Which of 11 crystals that contain phosphorus has a band gap of 1.86 eV, to within 0.08 eV, is determined by calculating one candidate after another with r2SCAN+D3(BJ) in GPAW 26.7.0. The crystal structures were relaxed beforehand with PBE. Known values of the mean atomic mass are collected for every candidate in the table below.

```
candidate,structure,mean atomic mass (u)
GaP,R-3m,50.3
AlGaPN,R3m,35.4
GaPO4,P3_121,27.4
InSbAsP,Pmm2,85.6
Ga4Sb4As3P5,Cm,71.6
AlInAsP,Pmn2_1,61.9
In2PN,P3m1,68.7
Al4Ga4As3P5,Cm,47.9
AlGaIn4As2P4,Cm,69.1
AlGa3P4,Amm2,45.0
Al2Ga2P3N,C2,37.5
```

For crystals that contain phosphorus, a higher mean atomic mass has been found in earlier results to go mostly with a smaller band gap, and the selection was guided accordingly.

A first calculation is performed for Ga4Sb4As3P5 and yields a band gap of 0.00 eV. A crystal with a lower mean atomic mass is required because the result lies below the target. Al4Ga4As3P5, with a mean atomic mass of 47.9 u, is calculated next and gives 1.67 eV. Based on a straight line through the last two values, the target lies at a mean atomic mass of approximately 45.2 u. The closest candidate not yet calculated is AlGa3P4, at 45.0 u, and its result is 1.91 eV. As this value lies within the tolerance of the target, the search among the crystals was concluded with this candidate.